Which of these 11 crystals of space group I4_1/a has a lattice parameter a of 6.4618 Å, within 0.0700 Å? We calculate the lattice parameter a one candidate at a time, using SevenNet-0+D3(BJ) in SevenNet. The mean atomic mass of each candidate is already known:

| candidate | mean atomic mass (u) |
|---|---|
| AgReO4 | 60 |
| SnSiO4 | 35 |
| CaWS4 | 59 |
| BaWS4 | 75 |
| GeSnO4 | 43 |
| ScVO4 | 27 |
| ZrHfSe4 | 98 |
| ZrHfO4 | 56 |
| ZrSiO4 | 31 |
| ZrHfS4 | 66 |
| LiLuF4 | 43 |

Guide for the choice: among crystals of space group I4_1/a, a higher mean atomic mass has mostly come with a larger lattice parameter a in earlier results.

First candidate: ZrSiO4. Its lattice parameter a is 4.7615 Å. Below target. Next candidate: BaWS4, whose mean atomic mass is higher at 75 u. Result: 6.4884 Å. This crystal fits the target 6.4618 Å. The search ends here, after two runs.